This section determines the pressure for which the volume per atom of BiSbSe3 (Cm) is 24.707 Å³ within 0.200 Å³. All runs use PBE+D3(BJ) in VASP. Runs are available at 0, 1.5, 3, 4.5 and 6 GPa and at no intermediate or further settings.

At 6 GPa, the first calculation gives 23.621 Å³. The result so far is too low. Since pressure lowers the volume per atom, the next run used 3 GPa, which gave 24.792 Å³. This meets the target within the tolerance. The search stops here, with two runs made in total.